# Selecting from crystals that contain gallium on the basis of band gap

One at a time, 13 crystals that contain gallium are calculated with MS2 in VASP until one shows a band gap of 0.91 eV, within 0.08 eV. Structural relaxation preceded these calculations and was done with PBE. The following table gives the known mean atomic mass of each candidate.

| candidate | structure | mean atomic mass (u) |
|---|---|---|
| Sr2GaAgO4 | P4/mmm | 52.10 |
| GaAlP2 | R3m | 39.66 |
| Al2GaN3 | Cm | 27.62 |
| GaInP2 | R3m | 61.62 |
| GaInN2 | Cm | 53.14 |
| Ga4Sb3As | Cm | 89.89 |
| GaInAsP | Pm | 72.61 |
| Sc2AlGaAs4 | P4/mmm | 60.79 |
| Ga7Sb6As | R3m | 92.40 |
| Sc4Al2GaN7 | I4mm | 28.68 |
| Ga4AsP3 | Cm | 55.84 |
| Sc4AlGaN6 | Pmmm | 30.05 |
| ScGaInN3 | P3m1 | 45.25 |

Earlier results for crystals that contain gallium show that those with a higher mean atomic mass mostly have a smaller band gap, which guides the choice among these candidates. To begin with, Al2GaN3 is calculated and yields 3.32 eV. Next, because the value is too high, comes GaInAsP, whose mean atomic mass of 72.61 u is higher. Its result is 0.25 eV. On a straight line through the two latest results, the target lies near a mean atomic mass of 62.94 u. Among the remaining candidates, GaInP2 (61.62 u) is closest and yields 0.95 eV. Since this is within the tolerance of the target value, this crystal is the one that was looked for, found after three runs.